# A wanted density among crystals with the rock-salt structure that contain phosphorus

Which of 8 crystals with the rock-salt structure that contain phosphorus has a density of 4.72 g/cm³, within 0.10 g/cm³? Candidates are calculated one by one with LDA in GPAW 26.7.0. Already at hand is the mean atomic mass of every candidate:

| candidate | mean atomic mass (u) |
|---|---|
| ZrP | 61 |
| InP | 73 |
| NbP | 62 |
| AlP | 29 |
| YP | 60 |
| LaP | 85 |
| ScP | 38 |
| TaP | 106 |

The choice rests on earlier results for crystals with the rock-salt structure that contain phosphorus. There, the density is mostly higher where the mean atomic mass is higher.

Starting with InP gives 6.11 g/cm³. To bring the value down, the next candidate has a lower mean atomic mass: YP (60 u). It returns 4.65 g/cm³. With this result, the crystal sought is identified.